This search asks which of 15 films with (110) faces that contain oxygen reaches an electron affinity of 2.091 eV, within 0.100 eV. The electron affinity is computed for a single candidate at each step, with HSE06@PBE in GPAW. Before these calculations, all structures had been relaxed with PBEsol.

Earlier work has given us the band gap for all candidates, shown in the following table.

```
candidate,crystal structure,film,band gap (eV)
Si4AsN3O2(110),–,"9 Å, As at the surface",1.50
Hf3Sn3S10O2(110),–,"8 Å, O at the surface",1.67
In2Ge2O7(110),C2/m,10.5 Å,3.44
Sr2InPO6(110),Fm-3m,10.9 Å,1.82
ZrO2(110),I4_1/amd,5.7 Å,5.80
LaSO(110),Cmce,5.4 Å,3.22
SiO2(110),rutile,14.8 Å,5.91
Mg3Zn2O5(110),–,"7 Å, Zn at the surface",2.65
GaPO4(110),C222_1,5.0 Å,6.39
NbGaO4(110),C2/m,10.8 Å,5.38
Mg2Cd3O5(110),–,"9 Å, Mg at the surface",2.14
AlGaO3(110),C2/m,11.6 Å,3.72
TaBO4(110),I4_1/amd,8.8 Å,5.33
Cd2As2O7(110),C2/m,16.4 Å,3.52
Ge2N2O(110),Cmc2_1,4.9 Å,3.24
```

Earlier results give us a hint for films with (110) faces that contain oxygen. Those whose band gap is larger mostly have an electron affinity that is smaller, so we pick candidates with that in mind. The search begins with Sr2InPO6(110), which gives 4.693 eV. We need to come down, so we try a larger band gap: ZrO2(110) at 5.80 eV, which gives 2.125 eV. That matches the target of 2.091 eV, so this is the crystal we were looking for, found after two runs.